Which of 11 crystals of space group Fm-3m that contain oxygen has a lattice parameter a of 8.31 Å, within 0.01 Å? To find out, we calculate the lattice parameter a with MACE-MPA-0+D3(BJ) in MACE 0.3.16, one candidate at a time.

For each candidate we already know the mean atomic mass, as the following table shows.

| candidate | mean atomic mass (u) |
|---|---|
| Ba2ZrSnO6 | 58 |
| SrMgTi2O6 | 30 |
| Ba2TiPbO6 | 63 |
| LiLaSn2O6 | 48 |
| BaSrHf2O6 | 68 |
| Sr2NbGaO6 | 43 |
| Sr2ZrHfO6 | 54 |
| La2HfZnO6 | 62 |
| Sr2ZrSnO6 | 48 |
| Ba2LiReO6 | 56 |
| La2ZnSnO6 | 56 |

Earlier results for crystals of space group Fm-3m that contain oxygen show that those with a higher mean atomic mass mostly have a larger lattice parameter a. We used this to guide our choice of candidates.

First we calculate Sr2ZrHfO6, which gives 8.29 Å. This is too low, so we next take a crystal with a higher mean atomic mass: Ba2LiReO6, whose mean atomic mass is 56 u. It gives 8.16 Å. Against the rule of thumb, Ba2LiReO6 takes us further from the target. The mean atomic mass is clearly not the whole story, but the search goes on. Since we are below the target, we look for a higher mean atomic mass. For Ba2TiPbO6 it is 63 u, and the result is 8.31 Å. This crystal fulfils the target of 8.31 Å. It is the one we were looking for, found after three runs.